# Tuning the density of Zn3SeS2 (P3m1) through the biaxial strain in the (0001) plane

For Zn3SeS2 (P3m1), the goal is a density of 4.348 g/cm³, with a tolerance of 0.009 g/cm³. The setting to vary is the biaxial strain in the (0001) plane, and each run is a PET-OMat-S calculation in UPET. The available runs cover -1, 0, +1 and +2 % and nothing in between.

A first run at 0 % returns 4.405 g/cm³.

It is known that stretching a crystal usually lowers its density. With the current value too high, the search moves to +1 % and obtains 4.343 g/cm³.

This lies close enough to the target to end the search.

An interpolation between the runs places exactly 4.348 g/cm³ near +0.92 %.